Tuning of the volume per atom of TiS2 (CdI2 type) by strain along [0001] under uniaxial stress

Sought is the strain along [0001] under uniaxial stress at which TiS2 (CdI2 type) has a volume per atom of 18.996 Å³, within 0.030 Å³. Calculations with rev-vdW-DF2 in VASP are used. Only -2, -1, 0, +1 and +2 % are supported as settings for new runs.

The calculation at 0 % yields 18.659 Å³. It is known that stretching a crystal usually gives it more volume. With the current value too low, +1 % was therefore chosen next, and 18.809 Å³ was obtained. A straight line through the last two runs reaches the target at about +2.2 %. The nearest available setting is +2 %, which gives 18.980 Å³. Since the target is reached within the tolerance, the search is complete.